The task is to identify, among 12 crystals of space group Pmm2, one with an effective hole mass of 0.637 mₑ within 0.060 mₑ. Calculations with r2SCAN in VASP are carried out for one candidate at a time.

Earlier calculations give the following values of the band gap for the candidates.

| candidate | band gap (eV) |
|---|---|
| MnCd3S4 | 1.58 |
| AlIn5P6 | 1.36 |
| MnCd3Te4 | 1.46 |
| In4AsP3 | 0.75 |
| CaZn3O4 | 1.69 |
| MgCdHg2S4 | 1.05 |
| Zn4Te2SeS | 1.44 |
| LiTi2AlO6 | 3.40 |
| YScAlInN4 | 1.71 |
| AlGa3SbP3 | 1.04 |
| MnCd3Se4 | 1.21 |
| TaAlPb2O6 | 1.89 |

The choice among the candidates draws on earlier results for crystals of space group Pmm2, in which those with a larger band gap mostly also have a larger effective hole mass.

The first candidate is MnCd3Te4, whose effective hole mass comes out as 0.295 mₑ.

As the value is too low, the search moved to a larger band gap, taking MnCd3S4 (1.58 eV). The outcome was 0.525 mₑ.

Because the result is too low, a candidate with a larger band gap followed, namely YScAlInN4 with 1.71 eV. The calculated value is 0.605 mₑ.

This crystal meets the requirement, and the search is accordingly closed.